## Locating a prescribed minimum direct gap within a set of crystals that contain germanium

We seek a crystal with a minimum direct gap of 1.6 eV, within 0.1 eV, among 10 crystals that contain germanium. Each candidate is calculated in turn with PBE0@PBE, using GPAW. Before these calculations, all structures had been relaxed with rVV10.

The mean atomic mass is already known for every candidate. The table below lists it.

```
candidate    structure  mean atomic mass (u)
Ge4TeSe2S           Pm                 76.02
GeS               Pnma                 52.34
Ge7SnTe8            Cm                102.99
Ge3SnTe2Se2         Pm                 93.72
GeSnO2            P4mm                 55.83
In3GeSbSe7        P3m1                 90.97
Ge7SnSe8            Cm                 78.68
GeSnF4            P2_1                 44.56
Ge2SeS          Pmn2_1                 64.07
GeBiSb3S7         P3m1                 72.61
```

Earlier work on crystals that contain germanium links the mean atomic mass to the minimum direct gap inversely. Where the mean atomic mass is higher, the minimum direct gap mostly falls. This guides the selection.

1. The first candidate is GeSnF4. Its minimum direct gap comes out as 6.0 eV.
2. The value exceeds the target, so the search moves to a higher mean atomic mass. The next candidate, Ge7SnTe8, has 102.99 u. It yields 1.4 eV.
3. The last two results define a straight line that meets the target at a mean atomic mass near 100.45 u. The candidate Ge3SnTe2Se2, with 93.72 u, comes closest. The calculation gives 1.6 eV.

This is the crystal that was looked for. No further candidate needs to be examined.